# Determination of the biaxial strain in the (0001) plane at which Pd2TeSe (P-6m2) attains a specified maximum zone-centre phonon frequency without LO shift

The biaxial strain in the (0001) plane at which the maximum zone-centre phonon frequency without LO shift of Pd2TeSe (P-6m2) reaches 144 cm⁻¹, within 2 cm⁻¹, is sought. It is determined by calculations with PET-MAD-S 1.6 in UPET. No settings other than -2, -1, 0, +1 and +2 % are available for runs.

The search is begun at 0 %, where 165 cm⁻¹ is found. The value is above the target, and the direction of change is not yet known, so +2 % is tried next. It gives 180 cm⁻¹.

A linear estimate from the last two results places the target near −2.8 %. The closest setting available is −2 %, which yields 144 cm⁻¹. With this result inside the tolerance, the search is complete after three runs.